Calculations with PBE, performed in VASP 6.6.1, are used to locate the biaxial strain in the (10-10) plane at which Zr4C3N (R-3m) has a density of 6.851 g/cm³, within 0.020 g/cm³. Within this study, a crystal can be computed at -1.6, -0.8, 0, +0.8 and +1.6 % only.

A first calculation at 0 % yields 6.695 g/cm³. It is well established that stretching a crystal usually lowers its density. As the current result was too low, the setting -1.6 % was the sensible next choice, and it returned 6.857 g/cm³. This meets the target within the tolerance, and two runs were needed in all.